The question was which of these 12 crystals of space group R3m that contain arsenic reaches a Young's modulus of 87.61 GPa, give or take 2.00 GPa. I worked through them one by one with PET-OMat-S in UPET.

From earlier calculations, the mean nearest-neighbour distance of each candidate is already known:

\begin{tabular}{lr}
\hline
candidate & mean nearest-neighbour distance (Å) \\
\hline
Ga4InSb4As & 2.6747 \\
AlGa3SbAs3 & 2.5246 \\
AlBBiAs & 2.2693 \\
ZnInAsSe & 2.5325 \\
In5AsP4 & 2.5881 \\
Al4GaAs5 & 2.4830 \\
GaIn4As3P2 & 2.5817 \\
Al5As2P3 & 2.4025 \\
K4MgAsP & 2.9662 \\
GaIn3Sb2As2 & 2.6893 \\
Al3Ga2As2P3 & 2.4066 \\
AlGa6As4N3 & 2.1821 \\
\hline
\end{tabular}

I chose with one rule in mind: for crystals of space group R3m that contain arsenic, earlier results show the mean nearest-neighbour distance and the Young's modulus mostly move in opposite directions, so a larger mean nearest-neighbour distance points to a lower Young's modulus.

I began with Ga4InSb4As and found a Young's modulus of 62.66 GPa. As the last result was too low, the search moved to a smaller mean nearest-neighbour distance and took Al4GaAs5 (2.4830 Å), giving 98.63 GPa. Joining the last two results with a straight line, I expected the target at a mean nearest-neighbour distance of roughly 2.5417 Å. So I took ZnInAsSe (2.5325 Å) and got 62.56 GPa. From a linear estimate based on the last two results, the target should be near a mean nearest-neighbour distance of 2.4981 Å. The closest remaining candidate is AlGa3SbAs3, at 2.5246 Å, which gave 88.76 GPa. So this one fits, and I did not need to look further.